Search for the strain along [11-20] under uniaxial stress that gives InN (wurtzite) a target volume per atom

Sought: the strain along [11-20] under uniaxial stress at which the volume per atom of InN (wurtzite) reaches 15.739 Å³, within 0.008 Å³. This is answered by calculations with AM05 in SIESTA 5.4.2. No settings other than -2.4, -1.6, -0.8 and 0 % are available for runs.

The search begins at 0 %, which gives 15.791 Å³.

The value so far is too high. Since stretching a crystal usually gives it more volume, -1.6 % was run next. It gave 15.692 Å³.

A straight line through the last two runs reaches the target at about -0.84 %. The nearest available setting, -0.8 %, gives 15.743 Å³.

The target of 15.739 Å³ is met within the tolerance. The search is complete after three runs.